Using VASP with SCAN, we search for the thickness of a hydrogen-capped film with (0001) faces giving Si (P6_3/mmc) a band gap of 0.87 eV, within 0.01 eV. Prior to these calculations, each structure was relaxed using PBE. Runs can only be done at 9.5, 12.7, 15.9 and 19.1 Å.

We start at 12.7 Å and obtain 1.02 eV. That is too high, and one run does not show which way to go, so a second run follows at 19.1 Å. It gives 0.87 eV. Since this falls within the tolerance, no further run is needed.